### A target maximum atomic spin moment among crystals that contain ruthenium

The target is a maximum atomic spin moment of 0.91 μB, with a tolerance of 0.03 μB. We compute candidates from 12 crystals that contain ruthenium one after the other, using BLYP in SIESTA. We take the crystal structures as relaxed with PBEsol and do not relax them again.

Earlier calculations give the density of states near the Fermi level for every candidate, as the following table shows.

```
candidate,structure,DOS within 0.2 eV of the Fermi level (states/eV per atom)
Zr2VRu3Si3,Amm2,0.61
CoNiRu2,P3m1,1.20
Co2NiRu,Cm,1.44
Al3CoPtRu,P4mm,0.32
CoIr2Ru2,R3m,1.12
SrCaRu2O6,Fm-3m,0.46
BaSrRu2O6,Fm-3m,0.50
CaZrRu2O6,R32,0.53
NbCo3Cu3Ru,P-4m2,0.95
SrRu2PbO6,Fm-3m,0.47
La2AlRuO6,I4/m,0.44
LaScRuBiO6,R3,0.43
```

Among crystals that contain ruthenium, a higher density of states near the Fermi level mostly goes with a larger maximum atomic spin moment, according to earlier results. We use this to pick the next candidate. We begin with LaScRuBiO6 and find 0.69 μB. To raise the result, we pick Zr2VRu3Si3, whose density of states near the Fermi level is higher at 0.61 states/eV per atom. The calculation gives 0.92 μB. That is within the tolerance, so the search has found its crystal.